The aim was to find, among 11 crystals of space group Pmm2 that contain germanium, a crystal whose volume per atom is 11.8 Å³ to within 0.6 Å³. Each candidate was calculated separately using MACE-MPA-0 in MACE 0.3.16. Each candidate's mean atomic mass, which was available beforehand, is given below.

```
candidate       mean atomic mass (u)
Hf3Si2GeSn2O16                    48
Na2ZnGeO4                         31
Ge11Sn5                           87
SiGe                              50
TiTaGe2                           94
Sc2GeTe2Se2                       82
Co5PdSi5Ge                        51
Na2HgGeO4                         48
Na2CdGeO4                         37
PdPt5Si5Ge                       108
Ta2WSi4Ge                         91
```

For crystals of space group Pmm2 that contain germanium, previous results indicate that the mean atomic mass and the volume per atom tend to rise together: where the mean atomic mass is higher, the volume per atom is mostly larger as well. This informs the order of candidates.

The calculation for Na2ZnGeO4, the first candidate, gives 11.0 Å³. Since the result is below the target, I chose a crystal with a higher mean atomic mass, namely Na2CdGeO4 (37 u), which gave 12.0 Å³. This is the crystal in question, and the search ends after two runs.